Finding the share of Cl replaced by Br that gives AgCl (rock salt) a chosen mean nearest-neighbour distance

Let's find the share of Cl replaced by Br at which the mean nearest-neighbour distance of AgCl (rock salt) hits 2.895 Å, within 0.006 Å. We use the unnamed code with r2SCAN for each run. The settings we can run are 0, 25, 50, 75 and 100 %, and those are the only ones available to us.

First we try 50 %. The result is 2.825 Å. That falls short of the target. Since one run can't show the direction, we also try 75 %, which gives 2.865 Å.

If we draw a straight line through the last two points, it hits the target near 94 %. So we run at 100 %, the closest available setting, and get 2.893 Å. That is within the tolerance, and the search stops after three runs.